Among 11 crystals that contain lead, we search for one with a formation energy of -0.88 eV/atom within 0.06 eV/atom. Candidates are computed one by one using PBEsol in GPAW. Each candidate's mean atomic mass, available beforehand, is tabulated below.

| candidate | mean atomic mass (u) |
|---|---|
| SnPb2TeS2 (C2/c) | 121 |
| CdPb2Se2S (Immm) | 119 |
| SnPb3Te2Se2 (Cm) | 144 |
| AuHgPbAs2 (Cm) | 151 |
| PtPb4 (P4/nbm) | 205 |
| Cs4Sn3PbBr12 (Im-3m) | 103 |
| PbSnS2 (P4/mmm) | 98 |
| GePb3C2 (P6_3mc) | 120 |
| GePbB2O6 (R-3) | 40 |
| CsPbI2Cl (Pmmm) | 126 |
| Au4Pb2SbAsP2 (Cm) | 146 |

For crystals that contain lead, earlier results show that a higher mean atomic mass mostly goes with a higher formation energy. This trend guides the choice of the next candidate.

First in line is CsPbI2Cl, with a formation energy of -1.28 eV/atom.

A higher mean atomic mass is needed, and Au4Pb2SbAsP2 (146 u) is calculated next, returning 0.01 eV/atom.

A lower mean atomic mass is needed, and SnPb3Te2Se2 (144 u) is calculated next, returning -0.40 eV/atom.

The search concluded without a match. Based on the results obtained and the rule guiding the selection, the desired crystal should have a mean atomic mass between 126 u and 144 u, yet none of the remaining untried candidates falls within this range. The closest computed value, -1.28 eV/atom, was found for CsPbI2Cl.